The pressure is sought at which ScB2 (P6/mmm) has a density of 3.98 g/cm³, with a tolerance of 0.02 g/cm³. Calculations with r2SCAN in VASP decide the question. Runs can be performed at 0, 5, 10, 15 and 20 GPa, and at no other setting.

At 0 GPa the calculation yields 3.65 g/cm³.

The current result is too low, and pressure raises the density. The search therefore moves to 10 GPa. Result: 3.82 g/cm³.

A straight line through the last two runs reaches the target at about 19.4 GPa. The nearest available setting is 20 GPa, which gives 3.98 g/cm³.

The tolerance is met, and no further runs are needed. The search took three runs.

The following table lists each run described above, in the order performed.

```json
[
  {"pressure (GPa)": 0, "density (g/cm³)": 3.65},
  {"pressure (GPa)": 10, "density (g/cm³)": 3.82},
  {"pressure (GPa)": 20, "density (g/cm³)": 3.98}
]
```